**Selecting crystals that contain scandium by their band gap**

Calculations with SCAN in GPAW 26.7.0 were used to find which of 10 crystals that contain scandium has a band gap of 1.766 eV, within 0.070 eV. We calculated one candidate at a time.

Earlier calculations provide the mean nearest-neighbour distance for every candidate. These values are given in the following table.

```
candidate                   mean nearest-neighbour distance (Å)
ScCdPS (R3m)                                             2.4918
ScCuS2 (P3m1)                                            2.3414
ScAl2 (cubic Laves)                                      2.8278
CsScCl3 (cubic perovskite)                               2.7764
ScCd (CsCl type)                                         3.0327
ScInN2 (P3m1)                                            2.1149
Sc2GaN3 (P-3m1)                                          2.1914
ScN (P6_3/mmc)                                           2.1416
LiSc2Pt (Heusler)                                        2.8416
ScAl (CsCl type)                                         2.9135
```

In earlier results for crystals that contain scandium, crystals whose mean nearest-neighbour distance is larger mostly have a smaller band gap. We rely on this trend when selecting candidates. LiSc2Pt was calculated first and gave a band gap of 0.000 eV. With the result below the target, we turned to ScInN2, whose mean nearest-neighbour distance of 2.1149 Å is smaller. It yielded 1.745 eV. It is therefore the crystal that was looked for. The search required two runs.